**Crystals that contain zirconium screened for a target mean nearest-neighbour distance**

The question is this. Which of 14 crystals that contain zirconium has a mean nearest-neighbour distance of 2.304 Å, within 0.030 Å? The mean nearest-neighbour distance is calculated for one candidate at a time, with PBE+D3(BJ) in VASP 6.6.1.

We already know the mean atomic mass of all candidates. It is listed below.

| candidate | structure | mean atomic mass (u) |
|---|---|---|
| ZrPtSe2S2 | P-3m1 | 84.7 |
| CaLi2ZrO4 | P-3m1 | 26.1 |
| Zr3SnSe6S2 | Pm | 77.5 |
| ZrTiPTe2 | R3m | 85.1 |
| ZrHf2Se2S4 | Cm | 81.6 |
| ZrMoTe2Se2 | Pm | 100.1 |
| ZrVO4 | P-3m1 | 34.4 |
| ZrHfTa2Te8 | P2/m | 137.7 |
| ZrVSeS3 | P3m1 | 52.9 |
| ZrTaS4 | P2/m | 66.7 |
| ZrHfTa2Se8 | P2/m | 105.3 |
| ZrHfNbTe6 | P3m1 | 125.4 |
| ZrAg2WS4 | P3m1 | 77.4 |
| ZrSn3Se8 | P-3m1 | 89.9 |

The choice is guided by a trend. For crystals that contain zirconium, those with a higher mean atomic mass mostly show a larger mean nearest-neighbour distance. The first candidate is ZrHfTa2Se8. Its mean nearest-neighbour distance comes out as 2.631 Å. The result lies above the target. We therefore turn to a crystal with a lower mean atomic mass: ZrTaS4, at 66.7 u. Its value is 2.483 Å. This is too high. The next candidate should have a lower mean atomic mass. We take ZrVO4, with a mean atomic mass of 34.4 u. It gives 2.038 Å. A linear estimate from the last two results points to a mean atomic mass near 53.7 u. The closest candidate left is ZrVSeS3, with 52.9 u. Its value is 2.478 Å. The search ends here without a match. The results so far, together with the rule that guided the search, place the wanted crystal at a mean atomic mass between 34.4 u and 52.9 u. None of the untried candidates lies in that range. The closest result was that of ZrVSeS3, at 2.478 Å.